Al2O3 (C2/m): formation energy controlled by share of Al replaced by Ga

Which share of Al replaced by Ga gives Al2O3 (C2/m) a formation energy of -3.122 eV/atom, to within 0.060 eV/atom? PBEsol runs in VASP settle this. The accessible settings are limited to 0, 25, 50, 75 and 100 %.

The first run, at 25 %, gives -2.828 eV/atom.

The value is above the target, but one run cannot show the direction. At 75 % the result is -2.257 eV/atom.

Wrong direction. Going to the other side, to 0 %, gives -3.111 eV/atom.

That is within the tolerance. The search stops here, after three runs.